# Determination of the share of C replaced by N at which HfC (rock salt) reaches a target Debye temperature

This search determines the share of C replaced by N that brings the Debye temperature of HfC (rock salt) to 491.4 K, within 5.0 K. Calculations use SevenNet-0 and are performed in SevenNet. Runs are available only at the following settings: 0, 25, 50, 75 and 100 %.

The initial calculation at 25 % yields 478.9 K. The value is too low, and the direction of change is not yet known. A second run at 50 % gives 454.2 K. The last step went in the wrong direction. The next run is at 0 %, on the other side, and gives 494.1 K. This value lies within the tolerance around the target of 491.4 K, so the search stops here.